### Mean nearest-neighbour distance of MgCu2SnS4 (I-4) as a function of biaxial strain in the (001) plane

Exercise: at which biaxial strain in the (001) plane does the mean nearest-neighbour distance of MgCu2SnS4 (I-4) reach 2.374 Å, within 0.001 Å? We answer this with PBE calculations in SIESTA. Consider only 0, +1, +2 and +3 %, since runs at any other setting are not possible here.

Start with 0 %. The result is 2.365 Å. The current result is too low. It is known that stretching a crystal usually moves its atoms apart. The search therefore moves to +2 %, which gives 2.374 Å. The result is within the tolerance of the target value, so no further run is needed. The search took two runs.